**Searching among crystals that contain zirconium for a crystal with a chosen formation energy**

Among 15 crystals that contain zirconium, one with a formation energy of -0.8166 eV/atom within 0.1000 eV/atom is sought. The calculations use PBEsol in VASP, one candidate at a time. Earlier calculations already provide mean nearest-neighbour distance for all candidates, summarised in this table.

```json
[
  {"candidate": "ZrHfCr2N4", "structure": "Pmm2", "mean nearest-neighbour distance (Å)": 2.1195},
  {"candidate": "ZrHf2SnO8", "structure": "Immm", "mean nearest-neighbour distance (Å)": 2.0741},
  {"candidate": "Zr2HfSn3O9", "structure": "Cmmm", "mean nearest-neighbour distance (Å)": 2.1241},
  {"candidate": "Zr3Sn3P5N3", "structure": "P-6", "mean nearest-neighbour distance (Å)": 2.2203},
  {"candidate": "Zr2TaSiC2", "structure": "P3m1", "mean nearest-neighbour distance (Å)": 2.3322},
  {"candidate": "ZrTaSi2", "structure": "Pmmm", "mean nearest-neighbour distance (Å)": 2.6518},
  {"candidate": "Zr3SiO8", "structure": "P2/m", "mean nearest-neighbour distance (Å)": 1.9560},
  {"candidate": "ZrAlCu", "structure": "Imma", "mean nearest-neighbour distance (Å)": 2.6945},
  {"candidate": "ZrAl2PbO6", "structure": "P4/mmm", "mean nearest-neighbour distance (Å)": 1.9853},
  {"candidate": "LaZrAl8", "structure": "C2/m", "mean nearest-neighbour distance (Å)": 2.6728},
  {"candidate": "SrZrNbPbO6", "structure": "I-4", "mean nearest-neighbour distance (Å)": 2.1468},
  {"candidate": "ZrGe", "structure": "rock salt", "mean nearest-neighbour distance (Å)": 2.7071},
  {"candidate": "CaZr2Pb2", "structure": "P4/nmm", "mean nearest-neighbour distance (Å)": 3.0210},
  {"candidate": "ZrTiPb2O6", "structure": "P4/mbm", "mean nearest-neighbour distance (Å)": 2.1247},
  {"candidate": "ZrTiPb2O6", "structure": "Pmm2", "mean nearest-neighbour distance (Å)": 2.0361}
]
```

Among crystals that contain zirconium, a larger mean nearest-neighbour distance has mostly gone with a higher formation energy in earlier results, and the choice here follows this.

The first candidate is Zr3SiO8, with a formation energy of -3.2109 eV/atom. Too low. Next is ZrTaSi2, whose mean nearest-neighbour distance of 2.6518 Å is larger, with a result of -0.4337 eV/atom. Since the result is too high, Zr2TaSiC2 is chosen next for its smaller mean nearest-neighbour distance of 2.3322 Å, and it gives -0.8278 eV/atom. The search is complete after three runs, since this crystal meets the target.